# Selecting from crystals that contain tantalum by density of states near the Fermi level

Aim: among 9 crystals that contain tantalum, find one with a density of states near the Fermi level of 0.433 states/eV per atom, within 0.020 states/eV per atom. Candidates are calculated one by one with LDA in GPAW 26.7.0. Listed below, the mean atomic mass of every candidate, known beforehand.

| candidate | mean atomic mass (u) |
|---|---|
| TaMo4 (I4/m) | 112.95 |
| TaMo2 (P4/mmm) | 124.28 |
| Ba2TaRuO6 (P4/mmm) | 65.27 |
| TaNbCo6 (P4/mmm) | 78.43 |
| TiTaN2 (P4/mmm) | 64.21 |
| TaMo5 (P2/m) | 110.12 |
| Ta4Si3Ge (Cmmm) | 110.09 |
| TiTa2NbC4 (Cmmm) | 68.84 |
| TaTe2 (P6_3/mmc) | 145.38 |

Earlier results for crystals that contain tantalum show that a higher mean atomic mass mostly goes with a higher density of states near the Fermi level. This guides the choice of the next candidate.

1. The first candidate, TiTa2NbC4, gives 0.323 states/eV per atom.
2. Being below the target, this result points to a crystal with a higher mean atomic mass. Ta4Si3Ge, whose mean atomic mass is 110.09 u, gives 0.422 states/eV per atom.

The target was 0.433 states/eV per atom, and this crystal meets it. Search stopped after two runs.